Screening crystals of three elements for a target shear modulus

Which of 10 crystals of three elements has a shear modulus of 21 GPa, within 3 GPa? We calculate the shear modulus one candidate at a time with PBE+U in the unnamed plane-wave code.

For each candidate, the volume per atom is known from earlier calculations and is listed below.

| candidate | structure | volume per atom (Å³) |
|---|---|---|
| HfGeO4 | F-43m | 25.8 |
| Zn4Te3Se | P-43m | 28.2 |
| SrCeO3 | P3m1 | 15.7 |
| ZrGeO4 | Cmmm | 11.5 |
| Zn4TeSe3 | P-43m | 25.2 |
| HfPbO3 | cubic perovskite | 14.5 |
| TiSiO4 | F-43m | 21.0 |
| HfGeO4 | Cmmm | 11.3 |
| PbZrO3 | cubic perovskite | 14.7 |
| SiGeO4 | F-43m | 19.2 |

Earlier results for crystals of three elements show that a larger volume per atom mostly goes with a lower shear modulus, which guides the choice of candidates.

1. First, ZrGeO4 is calculated, yielding 103 GPa.
2. Since the value lies above the target, we choose Zn4TeSe3, a crystal with a larger volume per atom (25.2 Å³). It returns 25 GPa.
3. From a straight line through the latest two points, the target corresponds to a volume per atom of about 25.9 Å³. We calculate HfGeO4 (F-43m) (25.8 Å³), the closest match, and obtain 18 GPa.

After three runs, this crystal is identified as the one sought.